# Biaxial strain in the (001) plane as a means of fixing the minimum optical phonon frequency of NbSi2 (Cmcm)

This experiment determines, with MACE-MPA-0 in MACE, the biaxial strain in the (001) plane at which NbSi2 (Cmcm) has a minimum optical phonon frequency within 2.00 cm⁻¹ of 68.46 cm⁻¹. The protocol allows calculations at -1.2, 0, +1.2 and +2.4 % and at no intermediate or further settings.

An initial run at 0 % returns 79.55 cm⁻¹. The result lies above the target. A single run cannot indicate the direction of change, so a second is made at -1.2 %, returning 96.43 cm⁻¹. On a linear estimate the target lies at about +0.8 %. Of the settings available, +1.2 % is nearest. It gives 67.12 cm⁻¹. This meets the target of 68.46 cm⁻¹ within the tolerance, and the search stops here.